To see where the lattice parameter b of ZnGeSn2O4 (Cm) comes to 4.499 Å within 0.007 Å, I varied the pressure and calculated each case with rev-vdW-DF2 in VASP. Of all the settings, only 0, 2, 4 and 8 GPa are open to me for runs.

The first calculation was at 0 GPa. It came out at 4.518 Å. The last result was too high, and since pressure usually shortens the lattice parameters, 2 GPa was the sensible next setting. That run gave 4.482 Å. I could not find a setting within the tolerance. The target, 4.499 Å, lies between what I got for 0 GPa and for 2 GPa, which are next to each other in the list. 2 GPa is closer, with 4.482 Å, and linear interpolation suggests the target would be reached near 1.1 GPa.